The aim is to find the shear strain between [001] and [110] at which the minimum direct gap of AlAs (zinc blende) reaches 3.237 eV, within 0.010 eV. This is determined by a series of GLLB-SC calculations in GPAW 26.7.0. The crystal structures used in these calculations had previously been relaxed with r2SCAN. Calculations are available only at the following settings: 0, +1.2, +2.4 and +3.6 %.

At 0 %, the initial calculation yields 3.315 eV. The first run used the extreme setting, and the value it gave is too high. Only settings on one side of the range remain, so +1.2 % is tried next. It gives 3.234 eV. With this result inside the tolerance, the search is complete after two runs.